Calculations in SevenNet with SevenNet-l3i5 give the longitudinal speed of sound of one candidate at a time. The search covers 14 crystals of space group R-3. The target is 7.176 km/s, within 0.200 km/s. Known beforehand is the mean atomic mass of each candidate:

<table>
<tr><th>candidate</th><th>mean atomic mass (u)</th></tr>
<tr><td>Ca2LaRuO6</td><td>41.6</td></tr>
<tr><td>Lu2CdSiO6</td><td>58.6</td></tr>
<tr><td>Li2NbAsO6</td><td>27.8</td></tr>
<tr><td>Zr3Hf3AlGe</td><td>113.6</td></tr>
<tr><td>Sr2LaTaO6</td><td>59.1</td></tr>
<tr><td>ZnIn2SiO6</td><td>41.9</td></tr>
<tr><td>Na2Pb6BiSbO12</td><td>82.4</td></tr>
<tr><td>SnPbBi2O6</td><td>84.0</td></tr>
<tr><td>Li2TaNbS6</td><td>48.0</td></tr>
<tr><td>Li2NbSbO6</td><td>32.5</td></tr>
<tr><td>W3SeO12</td><td>51.4</td></tr>
<tr><td>Lu3GaO6</td><td>69.1</td></tr>
<tr><td>TaNbAg2O6</td><td>58.6</td></tr>
<tr><td>ScAlO3</td><td>24.0</td></tr>
</table>

A rule from earlier results applies to crystals of space group R-3. Those with a higher mean atomic mass mostly have a lower longitudinal speed of sound. So the mean atomic mass guides the choice. The first candidate is ZnIn2SiO6. Its longitudinal speed of sound comes out at 5.959 km/s. That is too low. So a crystal with a lower mean atomic mass comes next: ScAlO3, whose mean atomic mass is 24.0 u. It gives 8.988 km/s. The linear estimate is a mean atomic mass of about 34.7 u. Nearest among the rest is Li2NbSbO6, with 32.5 u. Its result is 7.256 km/s. This is within the tolerance. It is the crystal we were looking for.